The question is at what pressure the lattice parameter a of Na4SiGeO6 (Cm) reaches 6.0647 Å, to within 0.0100 Å. It is answered by calculations with PBE in the unnamed plane-wave code. For reference, the available settings are 0, 3, 6 and 9 GPa, and no others.

Starting at 0 GPa, the result is 6.2355 Å. 6 GPa was chosen next because pressure usually shortens the lattice parameters and the last value was too high. It comes out at 6.0643 Å. That is within the tolerance of the target, so the search stops here after two runs. If one interpolates between the runs, the setting for exactly 6.0647 Å comes out near 5.99 GPa.